I look for an effective hole mass of 0.275 mₑ, within 0.020 mₑ, among 10 crystals of four elements. Each candidate is calculated separately with PBEsol in Quantum ESPRESSO 7.5.

The band gap of every candidate is already known from earlier calculations. I list them here.

| candidate | structure | band gap (eV) |
|---|---|---|
| HfTiGe2O6 | Amm2 | 2.5 |
| CaMg2AsP | P3m1 | 1.2 |
| CsKSn2P2 | P3m1 | 0.7 |
| Mg3Zn2HgO6 | C2 | 0.9 |
| CuTeCN | R3m | 1.3 |
| Al3Ga2InP6 | P31m | 1.5 |
| ZrHfTiO6 | P3m1 | 1.9 |
| YScAl2N4 | Fmmm | 0.7 |
| NaLiI2O6 | Pc | 2.3 |
| Sr2MoPbO6 | Fm-3m | 0.3 |

For crystals of four elements, I know from earlier results that the effective hole mass is mostly larger when the band gap is larger. I pick candidates accordingly. I start with ZrHfTiO6. Its effective hole mass comes out at 0.711 mₑ. The result is above the target, so the next pick has a smaller band gap. That is CaMg2AsP, with 1.2 eV, and it gives 0.292 mₑ. So this is the one, and I stop here.